Exercise: search 11 crystals of space group C2/m for a band gap of 0.545 eV. The tolerance is 0.060 eV. We calculate one candidate at a time with optB88-vdW in VASP. All crystal structures had been optimized with PBE+D3(BJ) before the calculations. Each candidate's mean atomic mass is given below. These values are known before the search begins.

\begin{tabular}{lr}
\hline
candidate & mean atomic mass (u) \\
\hline
PtSnS4 & 73.67 \\
ZrHf2S6 & 71.17 \\
As2Se3 & 77.35 \\
TaWSe4 & 113.45 \\
As2S3 & 49.20 \\
VPtTe4 & 126.07 \\
AlCl3 & 33.33 \\
Mo2SeS3 & 61.18 \\
HfPtSe2S2 & 99.27 \\
Y4TeSeO4 & 62.62 \\
HfTaSe4 & 112.55 \\
\hline
\end{tabular}

Earlier results give us a guide for crystals of space group C2/m. In them, the mean atomic mass and the band gap mostly move in opposite directions. So a higher mean atomic mass points to a smaller band gap.

The first candidate is HfTaSe4. Its band gap comes out as 0.000 eV. This is too low. So we choose a crystal with a lower mean atomic mass: HfPtSe2S2, with 99.27 u. It gives 0.000 eV. That value is too low. A lower mean atomic mass should help, so we try As2Se3 (77.35 u). The result is 0.522 eV. This lies within the tolerance. The search therefore stops at this crystal.